# Tuning the volume per atom of LaScIn6 (P4/mmm) by biaxial strain in the (001) plane

The biaxial strain in the (001) plane giving LaScIn6 (P4/mmm) a volume per atom of 25.637 Å³ (within 0.040 Å³) is sought. Each run uses SevenNet-l3i5 in SevenNet. Runs are available only at 0, +1.2, +2.4 and +3.6 %.

At 0 %: 25.304 Å³. The result is too low, and stretching a crystal usually gives it more volume. That points to +1.2 %, which was run next and gives 25.517 Å³. Estimate by straight line: +1.9 %. Next run at +2.4 %: 25.731 Å³. The two neighbouring settings +1.2 % and +2.4 % bracket the target of 25.637 Å³, yet both results are outside the tolerance, so the search stops here. Nearest result: 25.731 Å³, for +2.4 %. Linear estimate of where the target would be reached: +1.9 %.

Summary of all runs above, oldest first:

| strain (%) | volume per atom (Å³) |
|---|---|
| 0 | 25.304 |
| 1.2 | 25.517 |
| 2.4 | 25.731 |